For YOF (R-3m), I'm looking for the pressure that gives a density of 5.188 g/cm³ ± 0.020 g/cm³, using PBE in CP2K. The runs are limited to the following settings: 0, 2.5, 5 and 10 GPa.

Starting at 5 GPa gives 5.268 g/cm³. Pressure raises the density. Given that the value is too high, 0 GPa is the sensible next setting, and it gives 5.085 g/cm³. A straight line through the last two runs reaches the target at about 2.8 GPa. The nearest available setting is 2.5 GPa, which gives 5.179 g/cm³. That is within the tolerance, so the search stops here.